The task is to find the thickness of a film with (010) faces at which Ni2Pd4Si3 (Amm2) has a mean nearest-neighbour distance of 2.338 Å, within 0.001 Å. I use PBEsol calculations in the unnamed code for it. The available runs cover 5.3, 10.6, 15.9 and 21.2 Å, with nothing in between.

Starting at 15.9 Å, I get a value of 2.346 Å.

Too high so far, and one point does not show which way to move. A second run at 10.6 Å gives 2.338 Å.

It falls within the tolerance, which ends the search after two runs.